Among 9 films that contain sulfur, a crystal with an ionisation energy of 5.174 eV, within 0.060 eV, is sought. Each ionisation energy comes from an r2SCAN calculation in VASP 6.6.1, done one candidate after another. Values of the mean nearest-neighbour distance from earlier calculations are collected below for all candidates.

```
candidate          crystal structure    film  mean nearest-neighbour distance (Å)
Cd5Se2S3(100)                  I-4m2   8.4 Å                                2.528
ZnPbSeS(10-10)                P6_3mc   6.8 Å                                2.494
SnPb4Se3S2(11-20)               R-3m   6.4 Å                                2.742
Na4SeS(101)                   P4/mmm   3.8 Å                                2.814
NaYS2(11-20)                    R-3m   7.9 Å                                2.662
Pb4TeSeS2(100)                  C2/m  21.1 Å                                2.883
Cd3TeSeS(100)                   Imm2   4.4 Å                                2.559
K2S(111)                antifluorite  17.0 Å                                3.205
CuAgS(010)                      Cmcm  13.4 Å                                2.280
```

Among films that contain sulfur, a larger mean nearest-neighbour distance has mostly gone with a lower ionisation energy in earlier results. The search uses this as a guide. For the first candidate, Cd5Se2S3(100), the result is 6.069 eV. Since the result is too high, Na4SeS(101) is chosen for its larger mean nearest-neighbour distance (2.814 Å). It gives 4.100 eV. Using a straight line through the last two results, the target mean nearest-neighbour distance is about 2.658 Å. Among the remaining candidates NaYS2(11-20) is closest, at 2.662 Å, and yields 5.209 eV. That value lies within the tolerance, and the search among crystals ends here after three runs.